Which of 10 crystals that contain sulfur has a band gap within 0.1 eV of 1.6 eV? Candidates are calculated one by one with WC in FLEUR. The calculations use geometries relaxed earlier with LDA.

The mean atomic mass is already known for every candidate and is listed below.

\begin{tabular}{lr}
\hline
candidate & mean atomic mass (u) \\
\hline
InCdS2Cl (P2/m) & 65.4 \\
In2CS (P3m1) & 68.4 \\
Ga2CS (P3m1) & 45.9 \\
Cd2SeS (P4/mmm) & 84.0 \\
K2S (antifluorite) & 36.8 \\
AlCdS2Cl (P2/m) & 47.8 \\
Al2CS (P3m1) & 24.5 \\
In2TeS (Fmmm) & 97.3 \\
CdPbS2 (P3m1) & 95.9 \\
Ge2SeS (P4/mmm) & 64.1 \\
\hline
\end{tabular}

The candidates are crystals that contain sulfur. For such crystals that contain sulfur, earlier results link a higher mean atomic mass with a smaller band gap in most cases. The choice relies on this link.

The first calculation, for In2CS, yields a band gap of 0.0 eV. Below target. Next is Al2CS, chosen for its lower mean atomic mass (24.5 u), with the result 1.6 eV. This is within the tolerance. The search ends after two runs with this crystal.